**MgCu2 (cubic Laves) and biaxial strain in the (001) plane: a step-by-step search for a wanted in-plane stress**

The task is to find the biaxial strain in the (001) plane at which MgCu2 (cubic Laves) has an in-plane stress of 2.7 GPa, give or take 0.3 GPa. We use PBEsol in VASP 6.6.1 and try one setting after another. Only -2, -1, +1 and +2 % are available as settings for the runs, and any answer must be chosen from among them.

To get started, we calculate at −2 % and obtain −3.1 GPa. Because the current value is too low, we need to push it the other way. Here a basic physical fact helps: more stretching needs more tensile stress. Following it, we choose −1 % and obtain −1.5 GPa.

If we draw a straight line through the two most recent results, it meets the target near +1.6 %. We therefore run at +2 %, the closest available setting, and get 2.8 GPa. The result lies within the tolerance, which means the search is finished. Reaching 2.7 GPa took three runs.